**Search for the strain along [001] under uniaxial stress that gives CaAgO2 (Cmme) the wanted uniaxial stress**

At which strain along [001] under uniaxial stress does the uniaxial stress of CaAgO2 (Cmme) reach 1.25 GPa, within 0.20 GPa? This was determined with MACE-MPA-0 calculations in MACE. At -2.4, -1.2, +1.2 and +2.4 %, and at no other setting, runs could be performed.

At +2.4 %, the initial value is 2.30 GPa. Because more stretching needs more tensile stress, a result that is too high points to -1.2 % as the next setting. That run gives -1.22 GPa.

From a straight line through the two most recent results, the target should be met at roughly +1.3 %. At +1.2 %, the nearest available setting, the result is 1.18 GPa. The result meets the target of 1.25 GPa within the tolerance, which ends the search.